### Search over the strain along [110] under uniaxial stress for a target density in CdTe (zinc blende)

Objective: the strain along [110] under uniaxial stress at which CdTe (zinc blende) has a density of 5.68 g/cm³, to within 0.01 g/cm³. Method: r2SCAN as implemented in VASP. Calculations are available only at the following settings: -2.4, -1.2, 0, +1.2 and +2.4 %.

An initial run at +2.4 % gives 5.61 g/cm³. The current value is too low. Since stretching a crystal usually lowers its density, the next run uses +1.2 % and gives 5.63 g/cm³.

Since the previous step was too small, the next setting is -1.2 %, with 5.68 g/cm³. With this result inside the tolerance, the search concludes after three runs.

The table below lists every run in the sequence in which it was carried out.

| strain (%) | density (g/cm³) |
|---|---|
| 2.4 | 5.61 |
| 1.2 | 5.63 |
| -1.2 | 5.68 |